## Matching a target band gap within crystals that contain calcium

This search covered 9 crystals that contain calcium and sought a band gap of 2.360 eV, within 0.100 eV. Each candidate was calculated individually with WC using Quantum ESPRESSO. Values of the formation energy from earlier calculations were available for all candidates and are given below.

| candidate | structure | formation energy (eV/atom) |
|---|---|---|
| CaB6 | Pm-3m | -0.403 |
| CaZr2PbO6 | Pmm2 | -2.903 |
| CaTi2PbO6 | Pmm2 | -2.806 |
| CaMg2Bi2 | P-3m1 | -0.585 |
| CaGa6 | Pm-3m | 0.203 |
| CaZrTiPbO6 | Pm | -2.847 |
| CaMg2AsP | P3m1 | -0.973 |
| CaAl2Si2 | P-3m1 | -0.320 |
| CaMg2Sb2 | P-3m1 | -0.745 |

Candidates were chosen according to earlier findings for crystals that contain calcium, in which a higher formation energy mostly accompanied a smaller band gap. First, 1.216 eV was obtained for CaMg2AsP. To raise the result, we selected CaTi2PbO6, whose formation energy of -2.806 eV/atom was lower, and obtained 2.360 eV. The result met the target of 2.360 eV within the tolerance, and this crystal was taken as the one sought.